## Adjusting pressure to set the density of Al3B5N8 (P3m1)

The aim was a density of 2.70 g/cm³ for Al3B5N8 (P3m1), with a tolerance of 0.01 g/cm³, reached by varying the pressure. All runs were done in VASP at the PBE+D3(BJ) level. Runs were available for 0, 0.5, 1 and 2 GPa, and only for these.

A first run was made at 0 GPa. It gave 2.63 g/cm³. The result up to this point was too low, and pressure raises the density. The search accordingly moved to 0.5 GPa, where the value was 2.67 g/cm³. A straight line through the last two runs reached the target at about 0.88 GPa. The nearest available setting was 1 GPa, which gave 2.71 g/cm³. That met the target: at 1 GPa, the result was 2.71 g/cm³, after three runs in all.

All runs are collected in the table below, in the sequence in which they were performed.

\begin{tabular}{lr}
\hline
pressure (GPa) & density (g/cm³) \\
\hline
0 & 2.63 \\
0.5 & 2.67 \\
1 & 2.71 \\
\hline
\end{tabular}